For HfO2 (P4_2/nmc), the question is which thickness of a film with (101) faces gives an electron affinity of 3.015 eV, within 0.004 eV. Calculations with LDA, run in SIESTA 5.4.2, are used to answer it. All structures were first relaxed with HSE06. Only then were the listed properties calculated, with a different method. Calculations are available only at the following settings: 5.8, 8.8, 11.7 and 14.6 Å.

The first run, at 5.8 Å, gives 2.854 eV. Run one used an extreme setting and fell short of the target. With only one direction left to try, 8.8 Å came next and gave 2.992 eV.

Since the last step helped but fell short, we move further, to 11.7 Å, where the value is 3.017 eV. This meets the target within the tolerance, and the search stops after three runs.